We search for the share of Zn replaced by Mg that brings the lattice parameter c of Zn4TeSe3 (Cm) to 8.09 Å ± 0.02 Å, using LDA in VASP. No settings other than 0, 37.5, 62.5, 75 and 100 % can be run.

A first calculation at 62.5 % returns 7.95 Å. With the value too low and only one point so far, the next calculation is placed at 37.5 %, which yields 7.88 Å. Since the value moved away from the target, the search turns to the other side, at 100 %, which gives 8.08 Å. This is within the tolerance, so the search ends after three runs.

The runs, in the order in which they were made:

| share replaced (%) | c (Å) |
|---|---|
| 62.5 | 7.95 |
| 37.5 | 7.88 |
| 100 | 8.08 |